**Biaxial strain in the (001) plane as a control parameter for the mean nearest-neighbour distance of Sc2GeSnSb2S8 (C222)**

For Sc2GeSnSb2S8 (C222), the biaxial strain in the (001) plane required to bring the mean nearest-neighbour distance to 2.6443 Å, within 0.0010 Å, was established by a series of PET-OMat-S calculations with UPET. Runs can be performed only at the settings 0, +1.5, +3 and +4.5 %, and no intermediate values are accessible.

A first run at +1.5 % gave 2.6298 Å. The value obtained so far was too low. Since stretching a crystal usually moves its atoms apart, the search moved to +4.5 %, which gave 2.6444 Å.

This is within the tolerance, and the search was therefore ended. Interpolation between the runs places a value of exactly 2.6443 Å at about +4.48 %.